Which of 13 crystals that contain tin has a mean nearest-neighbour distance of 2.0486 Å, within 0.0400 Å? We calculate the mean nearest-neighbour distance one candidate at a time with PBEsol in CP2K 2026.2. The candidates and their known mean atomic mass are as follows.

| candidate | structure | mean atomic mass (u) |
|---|---|---|
| Sn2Pb3O7 | I4/mmm | 81 |
| Hf2GeSnO8 | P2/m | 56 |
| SnS2 | P6_222 | 61 |
| Si4GeSn3 | Cm | 68 |
| ZrSiGeSnO8 | P1 | 37 |
| SnPb4Se5 | R-3m | 134 |
| SnSe2 | P6_222 | 92 |
| YTaNi2Sn2 | R3m | 104 |
| AuSn | P4/mmm | 158 |
| ZrHf2SnO8 | I-42m | 58 |
| ZnSnN2 | I-42d | 53 |
| SnPb3TeSe3 | Cm | 138 |
| CuAu3Sn4 | Pmma | 141 |

Since earlier results for crystals that contain tin mostly pair a higher mean atomic mass with a larger mean nearest-neighbour distance, we choose candidates accordingly.

The first candidate is Si4GeSn3, with a mean nearest-neighbour distance of 2.5045 Å. To bring the value down, the search moves to a lower mean atomic mass and takes ZrSiGeSnO8 (37 u), which gives 1.7447 Å. By a linear estimate the target lies at a mean atomic mass of about 49 u. ZnSnN2 (53 u) is the nearest candidate left and gives 2.0665 Å. This is the crystal we were after, which completes the search.